Selection of a crystal with a prescribed mean nearest-neighbour distance from crystals that contain niobium

This entry documents a search among 14 crystals that contain niobium for a mean nearest-neighbour distance of 2.7168 Å (tolerance 0.0300 Å), evaluating candidates individually with PW91 in VASP 6.6.1. For every candidate, the mean atomic mass is available in advance, as shown here.

\begin{tabular}{lrr}
\hline
candidate & structure & mean atomic mass (u) \\
\hline
NbWSi3Ge & Amm2 & 72.27 \\
K2NbSbO6 & P4/mmm & 38.89 \\
Li2TaNbSe6 & R3 & 76.16 \\
NbBi & I4\_1md & 150.94 \\
Ti3Nb3Al2C4 & P-3m1 & 43.69 \\
NbAlCo2 & P4/mmm & 59.44 \\
Nb6AlIn & Pm-3 & 87.40 \\
NbN & wurtzite & 53.46 \\
Mg2ScNbO6 & P4/mmm & 28.25 \\
TiNb2Re & P2/m & 104.97 \\
TaNb3W4 & Cmmm & 149.38 \\
Sr2TiNbO6 & P4/mmm & 41.20 \\
NbW5 & Cmmm & 168.68 \\
Nb2Al & P6\_3/mmc & 70.93 \\
\hline
\end{tabular}

The search draws on a tendency seen in earlier results for crystals that contain niobium, where those with a higher mean atomic mass mostly also have a larger mean nearest-neighbour distance. For Mg2ScNbO6, the first crystal calculated, the mean nearest-neighbour distance is 2.0946 Å. This result is too low. A crystal with a higher mean atomic mass is therefore next. This is TiNb2Re, with a mean atomic mass of 104.97 u. It gives 2.7239 Å. As the result falls within the tolerance, this crystal is the one the search was for.